Tuning the band gap of Li3Sb (P6_3/mmc) by pressure

At which pressure does the band gap of Li3Sb (P6_3/mmc) reach 0.259 eV, within 0.010 eV? PBEsol calculations in GPAW 26.7.0 are used to find out. Only 0, 1.5, 3 and 4.5 GPa can be used as settings for the runs.

The first run, at 4.5 GPa, gives 0.189 eV.

At the end of the range, the first run fell short of the target. That leaves the settings on one side only. With 1.5 GPa, the result is 0.335 eV.

A straight line through the last two runs reaches the target at about 3.1 GPa. The nearest available setting is 3 GPa, which gives 0.259 eV.

That matches the target of 0.259 eV within the tolerance, and the search stops here.